We have been determining, by calculation with r2SCAN+D3(BJ) in VASP 6.6.1, which biaxial strain in the (0001) plane gives HfSe2 (CdI2 type) a mean nearest-neighbour distance of 2.6624 Å to within 0.0009 Å. Only the settings -0.75, 0, +0.75 and +1.5 % were available for runs, and no values between them have been computed.

The first run, at +0.75 %, gave 2.6682 Å. The value obtained so far was too high, and since stretching a crystal usually moves its atoms apart, the search moved to 0 %, which gave 2.6621 Å. That is close enough to the target of 2.6624 Å, and no further runs were needed. Exactly 2.6624 Å would, on interpolating between the runs, be reached at about +0.037 %.